Using SevenNet with SevenNet-0, density is calculated candidate by candidate to find which of 8 crystals of space group I4/mmm that contain gallium reaches 7.1 g/cm³ within 0.1 g/cm³.

Each candidate's mean atomic mass, available beforehand, is tabulated below.

| candidate | mean atomic mass (u) |
|---|---|
| Ga2Cu2Se3S | 66.94 |
| Ga2SeO2 | 50.08 |
| Ga2Cu2SeS3 | 55.21 |
| SmGa2Pd2 | 100.53 |
| Ga3SbS4 | 57.40 |
| PrAl2Ga2 | 66.86 |
| ScGa2Ni2 | 60.36 |
| Sc2GaN3 | 33.61 |

The choice of candidates relies on a trend from earlier results for crystals of space group I4/mmm that contain gallium: a higher mean atomic mass mostly goes with a higher density.

The calculation for Ga2Cu2SeS3 comes first and returns 5.4 g/cm³. A higher mean atomic mass is needed, and Ga2Cu2Se3S (66.94 u) is calculated next, returning 6.1 g/cm³. Next is SmGa2Pd2, whose mean atomic mass of 100.53 u is higher. Its result is 8.7 g/cm³. The search concluded without a match. Based on the results obtained and the rule guiding the selection, the desired crystal should have a mean atomic mass between 66.94 u and 100.53 u, yet none of the remaining untried candidates falls within this range. The closest computed value, 6.1 g/cm³, was found for Ga2Cu2Se3S.